At what share of Pt replaced by Pd does the formation energy of Pt2Ge (P-62m) reach −0.44 eV/atom, within 0.01 eV/atom? To be settled by PET-OMat-S calculations in UPET. Calculations are limited to the settings 0, 33.3, 66.7, 83.3 and 100 %.

First run at 100 %: −0.53 eV/atom.

A value below the target at the end of the range leaves only one direction open. The run with 66.7 % comes next and gives −0.50 eV/atom.

From a linear estimate the target lies at about 0 %. The run at 0 %, as near as is available, gives −0.35 eV/atom.

The last two runs, joined by a straight line, meet the target at roughly 40 %. Using 33.3 %, the nearest available, gives −0.45 eV/atom.

That meets the target of −0.44 eV/atom within tolerance. No further runs needed.